Take LuYSe2F2 (R-3m). Which biaxial strain in the (0001) plane gives it a mean nearest-neighbour distance of 2.559 Å, to within 0.002 Å? We'll find out by running PBEsol in SIESTA 5.4.2. Runs are possible at -1.6, -0.8, 0, +0.8 and +1.6 %. That's the full list.

The first run is at +1.6 %, and it gives 2.570 Å. So far the value is too high. We know that stretching a crystal usually moves its atoms apart. So the next setting is +0.8 %. It gives 2.560 Å. That is close enough to 2.559 Å. The search is done after two runs.